### The Debye temperature across crystals that contain oxygen: finding a match to a target

We have 10 crystals that contain oxygen and want one with a Debye temperature of 472.3 K, give or take 7.0 K. The Debye temperature is obtained from SevenNet-l3i5 calculations in SevenNet 0.13.0, for one candidate after another.

For reference, the table below lists the volume per atom of every candidate, taken from earlier calculations.

```
candidate	structure	volume per atom (Å³)
Sr5CdO6	Pmmm	16.948
Ba2ZrNbO6	P4/mmm	14.857
MgAl4SnO8	F-43m	10.886
Cd4SiSnO8	F-43m	13.412
LaTiAl2O6	P-3m1	11.579
Ce2SnO6	P-3m1	12.924
La2ScAlO6	Cm	15.510
Ba2SnPbO6	P4/mmm	15.637
Pd3Bi2O2	R-3m	18.986
Ba2TiMnO6	Fm-3m	12.870
```

We choose with a rule drawn from earlier results for crystals that contain oxygen: a larger volume per atom mostly means a lower Debye temperature.

The first candidate is Sr5CdO6, with a Debye temperature of 392.2 K.

The result lies below the target. We therefore move to Ba2ZrNbO6, with a smaller volume per atom of 14.857 Å³, and obtain 473.7 K.

With 473.7 K, Ba2ZrNbO6 meets the target of 472.3 K, after two runs.